# Among crystals that contain oxygen, a crystal with the wanted minimum direct gap

We want to find which of 10 crystals that contain oxygen has a minimum direct gap of 5.53 eV, within 0.10 eV. We calculate the minimum direct gap for one candidate at a time with HSE06 in the unnamed plane-wave code.

The following table shows the formation energy of the candidates, which earlier calculations provide.

| candidate | structure | formation energy (eV/atom) |
|---|---|---|
| SrPb3O4 | I4mm | -1.4071 |
| ZrCdO3 | R-3 | -2.5619 |
| ZrHfO4 | Pc | -3.6183 |
| NbTlO4 | P2/c | -1.8725 |
| CdO | R3m | -1.0233 |
| CdSnO3 | R-3 | -1.4607 |
| Ta2O5 | Cmmm | -2.9369 |
| ZrSnO4 | Pc | -2.5951 |
| WSi3O8 | Immm | -2.3380 |
| CuScO2 | R-3m | -2.5504 |

Among crystals that contain oxygen, a higher formation energy mostly goes with a smaller minimum direct gap, according to earlier results. This guides which candidate I pick next.

The first candidate is WSi3O8, and its minimum direct gap is 1.48 eV. With the result below the target, we turn to a lower formation energy. The candidate Ta2O5 has a formation energy of -2.9369 eV/atom and gives 4.29 eV. The value falls short of the target. We therefore try ZrHfO4, which has a lower formation energy of -3.6183 eV/atom, and obtain 5.54 eV. The result falls within the tolerance, so this is the crystal the search is after.